# Adjusting the pressure to give Zr2N2O (I4/mmm) a chosen maximum zone-centre phonon frequency without LO shift

Here I looked for the pressure that gives Zr2N2O (I4/mmm) a maximum zone-centre phonon frequency without LO shift of 745 cm⁻¹, allowing a deviation of 2 cm⁻¹. All runs used PET-MAD-S 1.6 in UPET 0.3.1. Keep in mind that we can only run the calculations at 0, 1.5, 3 and 4.5 GPa, so the answer has to be one of those settings.

At 0 GPa, the starting point, the result is 732 cm⁻¹. Starting at an extreme setting has a useful consequence here: the value was too low, so every remaining candidate lies on the same side. The next run used 3 GPa and returned 760 cm⁻¹. Drawing a straight line through the last two results puts the target at roughly 1.4 GPa. The closest setting I could use is 1.5 GPa, and it gives 746 cm⁻¹. This result is within the tolerance, which ends the search.